The task is to find the biaxial strain in the plane normal to [001] at which HfSi2 (Cmcm) has a pressure of -3 GPa, within 1 GPa. The runs use PBE in the unnamed plane-wave code. The calculations can be done at -4.98, -4.33, -3.92, -3.18, +2.12 and +4.68 % and at no other setting.

First run: -4.98 %, giving 9 GPa. Because stretching a crystal lowers the pressure in it and the current value is too high, the next setting to try is -3.18 %. This yields 6 GPa. The last two runs define a straight line. It hits the target near +2.22 %. The run at +2.12 %, the nearest setting, gives -3 GPa. This lies within the tolerance. The search ends.